Among 11 crystals that contain carbon, we look for one with a heat capacity at 300 K of 19.79 J/(K·mol of atoms), within 0.20 J/(K·mol of atoms). We calculate candidates one by one with PET-OMAD-S in UPET.

The mean atomic mass is known for all candidates. The table collects it.

```
candidate         mean atomic mass (u)
Zr4C3N (Pm-3m)                   51.87
TiSi2C3 (I-4m2)                  23.34
SiC (P-6m2)                      20.05
TiC (rock salt)                  29.94
Ta2C (CdI2 type)                124.64
TaSiC2 (P3m1)                    58.26
TaSi2C3 (I-4m2)                  45.53
VMoC2 (P-3m1)                    42.73
Si5C (I-4m2)                     25.41
K2PdC2 (P-3m1)                   41.73
HfNbC2 (P4/mmm)                  73.85
```

The choice follows a trend seen in earlier results for crystals that contain carbon. Those with a higher mean atomic mass mostly have a higher heat capacity at 300 K.

First we calculate SiC, which gives a heat capacity at 300 K of 14.46 J/(K·mol of atoms). We need a higher value, so we choose HfNbC2, with a higher mean atomic mass of 73.85 u. Its result is 18.93 J/(K·mol of atoms). Too low. A higher mean atomic mass should help, so we try Ta2C (124.64 u) and get 19.87 J/(K·mol of atoms). With this crystal the search is complete after three runs, since it is the one we are looking for.